Calculations with PBEsol in GPAW 26.7.0 were run on 12 single layers that contain sulfur, one at a time, to find one whose ionisation energy reached 5.51 eV within 0.05 eV. Before these runs, the structures had been relaxed using r2SCAN. Known from previous calculations, the band gap of the candidates was as follows.

| candidate | band gap (eV) |
|---|---|
| Pt2SnTe2Se2S2 | 1.312 |
| W2MoS6 | 1.573 |
| W2MoTe2Se2S2 | 1.386 |
| Hf3TiS8 | 0.707 |
| WSeS | 1.642 |
| Zr4SeS7 | 0.894 |
| Al3TeSeS | 1.731 |
| W2MoSe2S4 | 1.644 |
| Zr2SeS3 | 0.844 |
| Sb2S2O | 1.904 |
| Zr3TiS8 | 0.684 |
| Zr3PtSeS7 | 0.628 |

Previous results for single layers that contain sulfur had shown that the ionisation energy was mostly lower where the band gap was larger. This was used to pick candidates. The search began with W2MoTe2Se2S2. Result: 5.12 eV. The last result was below the target. Next was Zr4SeS7, chosen for its smaller band gap of 0.894 eV, and it gave 6.32 eV. The last two results, joined by a straight line, placed the target near a band gap of 1.226 eV. The nearest candidate left, Pt2SnTe2Se2S2 at 1.312 eV, was run next and gave 5.54 eV. Pt2SnTe2Se2S2 met the target with 5.54 eV, after three runs.